**Locating the pressure at which Cr2Al (I4/mmm) reaches a set mean nearest-neighbour distance**

At which pressure does the mean nearest-neighbour distance of Cr2Al (I4/mmm) reach 2.421 Å, within 0.001 Å? We answer this with PBEsol calculations in the unnamed code. The available runs cover 0, 2, 4 and 6 GPa and no other settings.

A first run at 6 GPa yields 2.414 Å. Setting 2 GPa is tried next and gives 2.427 Å. The choice follows from the last result being too low, since pressure usually brings the atoms closer together. From the last two runs, a linear estimate gives 3.8 GPa. At 4 GPa, the closest available setting, the result is 2.421 Å. This is within the tolerance, so the search stops here.

The table below lists all runs described above, in the order in which they were made.

| pressure (GPa) | mean nearest-neighbour distance (Å) |
|---|---|
| 6 | 2.414 |
| 2 | 2.427 |
| 4 | 2.421 |